For Ti (bcc), the question is at which pressure the Fermi velocity reaches 3.12 ×10⁵ m/s, within 0.01 ×10⁵ m/s. Calculations with r2SCAN in Quantum ESPRESSO answer it one run at a time. The crystal structures used here had been relaxed beforehand with a different method, PBE. Only the following settings can be computed: 0, 1.5, 3 and 6 GPa.

Starting at 0 GPa, the calculation returns 3.03 ×10⁵ m/s. The first run already used a setting at one end of the available range, and its result came out too low. That leaves only settings on one side to try, so the next run uses 3 GPa. It gives 3.13 ×10⁵ m/s. With this, the target of 3.12 ×10⁵ m/s is met within the tolerance, and no further runs are needed. Interpolated between the runs, the point of exactly 3.12 ×10⁵ m/s lies near 2.70 GPa.